The task: find the strain along [100] under uniaxial stress at which the density of Ta2Nb2CN3 (Cm) comes to 11.35 g/cm³, within 0.01 g/cm³. The runs use r2SCAN in VASP. Each run must use one of the listed settings. These are -1.5, 0, +1.5 and +3 %.

We start at 0 %. The result is 11.46 g/cm³. Our value is too high. Because stretching a crystal usually lowers its density, the search moves toward +1.5 %. That run gives 11.41 g/cm³. A straight line through the last two runs reaches the target near +3.3 %. The closest available setting is +3 %. It gives 11.35 g/cm³. That is close enough to 11.35 g/cm³. The search stops after three runs.